The aim is to find, among 10 crystals of space group I-42m, one with a band gap of 2.6 eV within 0.2 eV. Candidates are calculated one at a time with mBJ in VASP 6.6.1. The structures used were those relaxed previously with r2SCAN, a separate method. The table below gives the known mean atomic mass of every candidate.

```
candidate   mean atomic mass (u)
In4AsP3                    78.39
Cs3TaO8                    58.97
BaHfAl2O6                  46.58
Rb3TaO8                    47.11
Na3TaO8                    31.49
NaLaPb2O6                  67.23
BeAl2SiAs4                 48.84
K3TaO8                     35.52
Mg2GaAgSe4                 67.76
LiLaTi2O6                  33.76
```

Previous calculations on crystals of space group I-42m show a tendency for the band gap to be smaller when the mean atomic mass is higher, and this informs the selection.

For the first candidate, LiLaTi2O6, the band gap is found to be 3.0 eV. The value lies above the target. The next candidate has a higher mean atomic mass: K3TaO8, at 35.52 u, which gives 5.5 eV. The result for K3TaO8 does not follow the rule of thumb and lies further from the target. Factors other than the mean atomic mass must matter, so the search is continued. Since the result is too high, Cs3TaO8 is chosen next for its higher mean atomic mass of 58.97 u. The result is 5.3 eV. Since the result is too high, In4AsP3 is chosen next for its higher mean atomic mass of 78.39 u. The result is 1.3 eV. By a linear estimate from the last two results, the target corresponds to a mean atomic mass of about 72.08 u. The nearest remaining candidate is Mg2GaAgSe4, at 67.76 u. It gives 2.6 eV. The crystal therefore meets the requirement, and the search stops after five runs.